This example shows how to search 14 crystals of space group Pm for a formation energy of -0.9954 eV/atom, to within 0.0800 eV/atom, by calculating the formation energy of one candidate at a time with PBEsol in Quantum ESPRESSO. Here is the mean nearest-neighbour distance of each candidate, as found in earlier calculations.

| candidate | mean nearest-neighbour distance (Å) |
|---|---|
| Fe5CoNi2B8 | 1.9474 |
| Al3In2B3N8 | 1.7274 |
| Ti3VSi2Ge2 | 2.4847 |
| NbMo3Si3Ge | 2.5126 |
| TaNbVSbO10 | 1.8344 |
| In2Ag5Au2Pd | 2.8110 |
| AlGa2InSb2As2 | 2.5299 |
| MgZnCd2O4 | 2.0215 |
| NiPd2PtGe4 | 2.4392 |
| NiPt3Si3Ge | 2.3758 |
| ZrHf2TiO8 | 2.0209 |
| Ti3IrSi4 | 2.4716 |
| PdPtSiGe | 2.4431 |
| ZrHfNi2Si4 | 2.4398 |

Among crystals of space group Pm, a larger mean nearest-neighbour distance has mostly gone with a higher formation energy in earlier results, and this helps us decide what to try next.

We begin with MgZnCd2O4, which gives a formation energy of -1.5254 eV/atom. That falls short of the target, so we choose a candidate with a larger mean nearest-neighbour distance, namely NiPd2PtGe4 at 2.4392 Å. The calculation gives -0.4691 eV/atom. Too high. Following the rule of thumb, we move to a smaller mean nearest-neighbour distance and try NiPt3Si3Ge (2.3758 Å), which gives -0.6265 eV/atom. Here the search finishes, and it has not turned up the crystal we wanted. Based on our results and on the rule used to choose candidates, a mean nearest-neighbour distance between 2.0215 Å and 2.3758 Å would be expected, but none of the candidates still untried has one. Of everything we computed, NiPt3Si3Ge's value of -0.6265 eV/atom was the closest.